**Finding the biaxial strain in the (100) plane that gives HfTi4N5 (I4/m) the wanted volume per atom**

For HfTi4N5 (I4/m), I'm looking for the biaxial strain in the (100) plane that gives a volume per atom of 9.70 Å³ ± 0.03 Å³, using PET-OMat-S in UPET 0.3.1. Calculations were possible at -4.5, -3, -1.5 and 0 %, and at no other settings.

At 0 % the result is 10.10 Å³.

Stretching a crystal usually gives it more volume. Given that the value is too high, -1.5 % is the sensible next setting, and it gives 9.89 Å³.

Drawing a straight line through the last two results puts the target near -2.9 %. I ran the nearest setting, -3 %, and got 9.69 Å³.

Close enough to the target of 9.70 Å³. Done after three runs.